**Choice of biaxial strain in the (0001) plane for a target in-plane stress in In2O3 (R-3c)**

We look for the biaxial strain in the (0001) plane at which In2O3 (R-3c) has an in-plane stress of -3.01 GPa, within 0.60 GPa. The runs use PET-OMat-S in UPET 0.3.1. Runs can be carried out at -2, -1, +1 and +2 % and at no other setting.

Starting at +1 % gives 2.78 GPa. The last result is too high, and more stretching needs more tensile stress. Accordingly, -2 % is tried next. It yields -5.87 GPa. The linear estimate from the last two runs is about -1.0 %. The next run is at the nearest setting, -1 %, and gives -2.89 GPa. The tolerance is met, so no further run is needed.